This section finds the biaxial strain in the (100) plane that gives K2NiAs2 (Cmcm) a density of 4.02 g/cm³. The tolerance is 0.01 g/cm³. LDA calculations in VASP 6.6.1 are used. The available settings are -2.4, -1.2, 0, +1.2 and +2.4 %. No other settings can be run.

We start at 0 %. The result is 3.92 g/cm³.
So far the value is too low. We know that stretching a crystal usually lowers its density. The search therefore moves to -2.4 % and obtains 4.02 g/cm³.
The target is met within the tolerance, and the search is complete.